Our question concerns LaAgSb2 (P4/nmm): what pressure brings its elastic constant C12 to 74.52 GPa, give or take 2.00 GPa? To find out, we run PBEsol calculations in VASP. For this task, the runs have been set up at 0, 2, 4 and 8 GPa and at no other settings.

A first run at 0 GPa gives a value of 57.19 GPa. Run one took an extreme setting and fell short. Settings on one side are all that is left. Trying 4 GPa gives 73.63 GPa. This meets the target of 74.52 GPa within the tolerance, and the search is complete.